# Finding the share of S replaced by P that gives InS (sheet) the wanted maximum gap near the Fermi level

We want the share of S replaced by P at which InS (sheet) has a maximum gap near the Fermi level of 0.77 eV, give or take 0.07 eV. I used r2SCAN in VASP to find it. At the moment the only settings I can compute are 0, 5.56, 12.5 and 25 %.

Starting at 5.56 %, I got 1.29 eV.
This is too high. I needed a second point to see the direction. At 0 % I get 2.23 eV.
The last step moved the result away from the target. 12.5 %, on the opposite side, gives 1.11 eV.
The change went the right way but fell short. Going on to 25 % gives 0.80 eV.
That is within the tolerance, so the search stops here.